Our aim is a crystal with a band gap of 10.468 eV, within 0.300 eV, among 13 crystals with the cubic perovskite structure. We calculate candidates one after the other with PBE0@PBE in GPAW. The crystal structures come from an earlier relaxation with PBEsol. The table below lists the mean atomic mass of each candidate, which is already known.

| candidate | mean atomic mass (u) |
|---|---|
| SrZrO3 | 45 |
| HfSnO3 | 69 |
| KMgF3 | 24 |
| CsCdF3 | 60 |
| KZnF3 | 32 |
| CsPbBr3 | 116 |
| BaLiH3 | 29 |
| CsPbI3 | 144 |
| BaZrO3 | 55 |
| BaSnO3 | 61 |
| BaLiF3 | 40 |
| NaNbO3 | 33 |
| CsCaF3 | 46 |

Earlier results for crystals with the cubic perovskite structure show that those with a higher mean atomic mass mostly have a smaller band gap, and this guides the choice. The search begins with CsCdF3. Its band gap is 6.157 eV. Too low. We therefore turn to KMgF3, whose mean atomic mass is lower at 24 u, and obtain 10.326 eV. The result identifies this crystal as the one sought, which completes the search.